# Tuning the minimum direct gap of AlGa3O6 (Cm) by biaxial strain in the (001) plane

The task is to find the biaxial strain in the (001) plane for which the minimum direct gap of AlGa3O6 (Cm) equals 4.496 eV, allowing 0.030 eV. Runs are done with HSE06@PBE in GPAW 26.7.0. Before these runs the structures were relaxed with a different method, PBEsol. The available settings are -1.6, -0.8, 0, +0.8 and +1.6 %. No runs are possible between or beyond them.

At 0 % the result is 4.649 eV.

Since the value is too high and one run cannot show the trend, a run at +0.8 % follows. It gives 4.506 eV. That meets the target of 4.496 eV within tolerance. No further runs needed.